## Identification of a crystal with a specified density among crystals that contain tungsten

Among 16 crystals that contain tungsten, a crystal is sought whose density is 2.9 g/cm³, to within 0.4 g/cm³. For this purpose the density is calculated candidate by candidate with PET-OMAD-S using UPET 0.3.1. The following table gives the mean atomic mass of the candidates, which is available before any calculation is made.

| candidate | structure | mean atomic mass (u) |
|---|---|---|
| TiNbAl2W2C2 | P3m1 | 73.3 |
| RbW2O6 | Fd-3m | 61.0 |
| HfWO5 | Pm | 63.2 |
| Li6WSiSe8 | P-42m | 55.3 |
| TaWN | P3m1 | 126.3 |
| TaWN2 | P-6m2 | 98.2 |
| ZnWSe4 | Cc | 94.2 |
| NbW6 | Fmmm | 170.8 |
| Re3W | Pmma | 185.6 |
| WPb3O6 | Fm-3m | 90.1 |
| WSiC2 | Cm | 59.0 |
| Nb6WAs5C2 | P3m1 | 81.4 |
| ZrWC | Ima2 | 95.7 |
| W2MoSi4Ge2 | Imm2 | 80.1 |
| W4Mo3 | Fmm2 | 146.2 |
| CaW2O6 | P-31m | 56.0 |

Among crystals that contain tungsten, earlier results indicate that the density is mostly higher where the mean atomic mass is higher. The candidates are selected with this in mind.

As the first candidate, TaWN is taken. Its density comes out as 16.7 g/cm³. Since the value exceeds the target, a candidate with a lower mean atomic mass is chosen, namely CaW2O6 (56.0 u). The calculation yields 7.2 g/cm³. To lower the result, a crystal with a lower mean atomic mass is required, and Li6WSiSe8, with 55.3 u, is selected. It gives 3.1 g/cm³. This crystal meets the target of 2.9 g/cm³ within the tolerance and is thus the one that was sought. The search required three runs.